This section determines the strain along [010] under uniaxial stress at which Ni5Pt (P2/m) has a density of 11.321 g/cm³, to within 0.005 g/cm³, using MACE-MPA-0 calculations in MACE 0.3.16. I could run the calculations only at the following settings: 0, +0.75, +1.5 and +2.25 %.

The first run, at 0 %, gave 11.392 g/cm³. It is known that stretching a crystal usually lowers its density. Because the current value was too high, this pointed to +1.5 % as the next setting, and the run there gave 11.331 g/cm³. The last step went the right way but not far enough, so I continued to +2.25 %, which gave 11.304 g/cm³. The search ended without a match. The target of 11.321 g/cm³ falls between the results for the neighbouring settings +1.5 % and +2.25 %, but both lie outside the tolerance. I report +1.5 % as the closest, at 11.331 g/cm³, and linear interpolation places the target near +1.78 %.